### Finding the strain along [0001] under uniaxial stress that gives Al3AsP2 (P3m1) the wanted uniaxial stress

At what strain along [0001] under uniaxial stress does the uniaxial stress of Al3AsP2 (P3m1) come to 0.7 GPa (within 0.1 GPa)? To find out, we ran SevenNet-l3i5+D3(BJ) calculations in SevenNet. Runs can only be done at the following settings: -1, -0.5, +0.5 and +1 %.

Our first run is at -0.5 %, with a result of -0.7 GPa. The value so far is too low. Since more stretching needs more tensile stress, the next setting to try is +1 %, and it gives 1.3 GPa. A linear estimate from the last two runs gives about +0.55 %. The nearest setting we can use is +0.5 %, and it gives 0.7 GPa. The target of 0.7 GPa is met within the tolerance, and the search ends here.

The table below collects every run from this page, in the order they were made.

| strain (%) | uniaxial stress (GPa) |
|---|---|
| -0.5 | -0.7 |
| 1 | 1.3 |
| 0.5 | 0.7 |